Which of 12 crystals of space group R-3m that contain selenium has a mean nearest-neighbour distance of 2.5346 Å within 0.0200 Å? Mean nearest-neighbour distance is calculated one candidate at a time with r2SCAN+rVV10 in the unnamed code.

Candidates and their known mean atomic mass:

| candidate | mean atomic mass (u) |
|---|---|
| Ge2SeS | 64.07 |
| Sb2TeSe2 | 105.81 |
| Pb2TeSe | 155.24 |
| MgSc2Se4 | 61.44 |
| GePb3Se4 | 126.26 |
| Cd2TeSe | 107.85 |
| Sn2SeS | 87.11 |
| Li2Pd3SeO8 | 38.58 |
| Bi3Se4 | 134.69 |
| PbAs2Te2Se2 | 110.03 |
| Pb2SeS | 131.36 |
| Sc2TeSe2 | 75.09 |

For crystals of space group R-3m that contain selenium, earlier results link a higher mean atomic mass mostly to a larger mean nearest-neighbour distance. The choice of candidates follows this.

PbAs2Te2Se2 first. Its mean nearest-neighbour distance comes out as 2.8541 Å. The result is too high, which points to a lower mean atomic mass. The next candidate is therefore Ge2SeS, with a mean atomic mass of 64.07 u, and it gives 2.7227 Å. Above the target, so a lower mean atomic mass is tried next. Li2Pd3SeO8, at 38.58 u, gives 1.8956 Å. The last two results, joined linearly, point to a mean atomic mass of about 58.27 u. Of those left, MgSc2Se4 is closest (61.44 u). Result 2.5431 Å. Match found after four runs: this crystal meets 2.5346 Å within tolerance.